This search looked for a maximum zone-centre phonon frequency without LO shift of 531 cm⁻¹, within 10 cm⁻¹, among 13 crystals of three elements. The maximum zone-centre phonon frequency without LO shift was computed candidate by candidate with PET-OMAD-S in UPET.

For reference, the candidates' mean nearest-neighbour distances from earlier calculations were as follows.

| candidate | structure | mean nearest-neighbour distance (Å) |
|---|---|---|
| Ga4InP5 | Imm2 | 2.37 |
| W5MoN6 | Imm2 | 2.17 |
| LuYO3 | P3m1 | 2.25 |
| Ga2GeS4 | I-4m2 | 2.36 |
| TlPI4 | Cmmm | 2.85 |
| La2CrO6 | I-42m | 1.98 |
| GaPt6Pb | P4/mmm | 2.75 |
| CsW2S6 | Fd-3m | 2.51 |
| AlGa3P4 | P3m1 | 2.36 |
| GaCuRu | I4mm | 2.54 |
| La3InN | Pm-3m | 2.76 |
| Zr3HfSi4 | Pmmm | 2.72 |
| KCd4P3 | R-3m | 2.67 |

The choice of candidates followed a trend seen in earlier results for crystals of three elements: where the mean nearest-neighbour distance was larger, the maximum zone-centre phonon frequency without LO shift was mostly lower. The search began with Ga4InP5, which gave 371 cm⁻¹. The result lay below the target. The next candidate, W5MoN6, had a smaller mean nearest-neighbour distance (2.17 Å) and gave 526 cm⁻¹. This crystal met the target, so the search stopped here.